This search finds the biaxial strain in the (110) plane for which SiGe (zinc blende) reaches a density of 3.98 g/cm³, with a tolerance of 0.01 g/cm³. Runs use Tersoff in LAMMPS 22 Jul 2025. Only the following settings are available for runs: -1.6, -0.8, 0, +0.8 and +1.6 %.

Run 1 is at +1.6 %: 3.84 g/cm³. Stretching a crystal usually lowers its density. As the value is too low, 0 % is the next setting to try. It gives 3.93 g/cm³.

A straight line through the last two runs reaches the target near -0.89 %. The nearest available setting, -0.8 %, gives 3.98 g/cm³. With this result inside the tolerance, the search ends. It took three runs.

The table gives every run from the preceding steps, ordered as they were performed.

| strain (%) | density (g/cm³) |
|---|---|
| 1.6 | 3.84 |
| 0 | 3.93 |
| -0.8 | 3.98 |